**Maximum gap near the Fermi level of Al2Ga2SnO8 (C2/m) as a function of share of O replaced by Cl**

We look for the share of O replaced by Cl at which Al2Ga2SnO8 (C2/m) has a maximum gap near the Fermi level of 3.426 eV. A deviation of up to 0.040 eV is accepted. Each run is an r2SCAN+D3(BJ) calculation with the unnamed code. The list of possible settings is fixed: 0, 2.5, 4.17 and 6.25 %. Runs at other settings are not possible.

The search begins at 2.5 %, with a result of 3.512 eV.

We are above the target. With one point the direction is unclear, so the next run is at 6.25 %. It yields 2.911 eV.

The runs at 2.5 % and 6.25 % lie on either side of the target. A run at 4.17 %, between them, gives 3.316 eV.

None of the available settings hits the target of 3.426 eV. It sits between the results for the adjacent settings 2.5 % and 4.17 %. Both are outside the tolerance. Of the two, 2.5 % is closer, with 3.512 eV. Linear interpolation reaches the target at about 3.2 %.